Among 12 crystals that contain yttrium, one with a maximum zone-centre phonon frequency without LO shift of 638.7 cm⁻¹, within 20.0 cm⁻¹, is sought. The maximum zone-centre phonon frequency without LO shift is obtained with PBE in VASP 6.6.1, one candidate per run. For each candidate, the volume per atom from earlier calculations is given below.

| candidate | structure | volume per atom (Å³) |
|---|---|---|
| Cs2NaYCl6 | Fm-3m | 32.359 |
| LiYSO | P3m1 | 17.900 |
| YNbO4 | Cmmm | 13.470 |
| Na3YMgSe4 | P-43m | 29.254 |
| LaLu2YO6 | P-3m1 | 15.706 |
| LuYV2O8 | I-4m2 | 13.258 |
| YPbPSe | P4/mmm | 26.104 |
| Y2ScInN4 | I-4m2 | 13.594 |
| YPbPS | P4/mmm | 24.667 |
| YPtBi | half-Heusler | 25.568 |
| YSc5N6 | C2/m | 12.091 |
| YNbO4 | P2_1 | 12.252 |

The candidates are crystals that contain yttrium. For such crystals that contain yttrium, earlier results link a larger volume per atom with a lower maximum zone-centre phonon frequency without LO shift in most cases. The choice relies on this link.

1. Starting with YPbPS, the result is 198.9 cm⁻¹.
2. The value falls short of the target, so the search moves to a smaller volume per atom. YSc5N6, at 12.091 Å³, gives 629.6 cm⁻¹.

The result matches the target of 638.7 cm⁻¹ within the tolerance, so this crystal is the one sought.